Problem: among 15 crystals of space group P3m1 that contain nitrogen, find one with a minimum direct gap within 0.1 eV of 3.2 eV. Method: PBEsol, in CP2K 2026.2, calculating one candidate after another.

For each candidate, the volume per atom is available from earlier calculations, as listed here.

| candidate | volume per atom (Å³) |
|---|---|
| Al2GaN3 | 10.9 |
| Al5GaN6 | 10.8 |
| Al2InN3 | 12.3 |
| LaAlInN3 | 13.1 |
| HfZnN2 | 11.9 |
| Al5BN6 | 9.8 |
| HfCdN2 | 13.4 |
| YAlInN3 | 11.9 |
| YInN2 | 16.8 |
| AlBPN | 11.5 |
| ScIn3N4 | 15.4 |
| YScGaN3 | 11.7 |
| ScGa2N3 | 12.5 |
| ScAl3N4 | 11.5 |
| Ga2InN3 | 12.9 |

Among crystals of space group P3m1 that contain nitrogen, a larger volume per atom mostly goes with a smaller minimum direct gap, according to earlier results. This helps us choose the next candidate.

1. A calculation for Ga2InN3 comes first and yields 0.3 eV.
2. The value falls short, which points to a crystal with a smaller volume per atom. For Al5BN6 (volume per atom 9.8 Å³) the calculation yields 4.0 eV.
3. A straight line through the last two results puts the target at a volume per atom of about 10.5 Å³. Of the remaining crystals, Al5GaN6 comes nearest (10.8 Å³), and it gives 3.2 eV.

The result fits the target of 3.2 eV, so this is the crystal we wanted. In all, the search took three runs.